The question is which of 13 crystals of space group I4/mmm has a Young's modulus of 152 GPa, within 7 GPa. I calculate the Young's modulus with MACE-MPA-0 in MACE, one candidate at a time.

Earlier calculations give the volume per atom for each candidate, as follows.

```
candidate,volume per atom (Å³)
Ba4BiSb2AsO12,15.46
Ba4Zr2HfTiO12,14.71
TiMn4Al8,14.17
Ti4CdP4S,19.28
BaSrTaInO6,14.57
Cs2Cd2I5Br,42.97
Ta2NbCo2Cu,14.46
Mg3Pb2As2O2,19.09
NiCuIr2,13.01
Co2Si2Ge,13.99
Sr4Ti2NbSnO12,13.02
Fe2Co3Pt2,12.83
Pb4TeSe2S,30.96
```

Earlier results for crystals of space group I4/mmm show that those with a larger volume per atom mostly have a lower Young's modulus. This relation guides the choice among the candidates.

The first candidate is Sr4Ti2NbSnO12, with a Young's modulus of 234 GPa.

That is too high, so the next candidate should have a larger volume per atom. I chose Ti4CdP4S, whose volume per atom is 19.28 Å³. It gives 54 GPa.

From the last two runs, a straight line reaches the target at a volume per atom of about 15.87 Å³. I took Ba4BiSb2AsO12 (15.46 Å³), the nearest one left, and got 155 GPa.

Ba4BiSb2AsO12 reaches 155 GPa, close enough to 152 GPa, and ends the search.